Finding the right biaxial strain in the (100) plane for a chosen volume per atom in ZrHfTi2Si2Ge2 (Pm)

At which biaxial strain in the (100) plane does the volume per atom of ZrHfTi2Si2Ge2 (Pm) reach 16.170 Å³, within 0.030 Å³? Calculations with MACE-MPA-0 in MACE 0.3.16 can answer this. Runs were possible at a fixed set of settings only. These were -3, -2, -1 and 0 %.

We start at 0 %. The result is 16.670 Å³. The search tries -1 % next and gets 16.496 Å³. The reason for this choice is simple. The value was too high, and stretching a crystal usually gives it more volume. Draw a straight line through the last two points. It reaches the target near -2.9 %. At -3 %, the nearest option, the result is 16.170 Å³. The target is reached at -3 %, where the result is 16.170 Å³.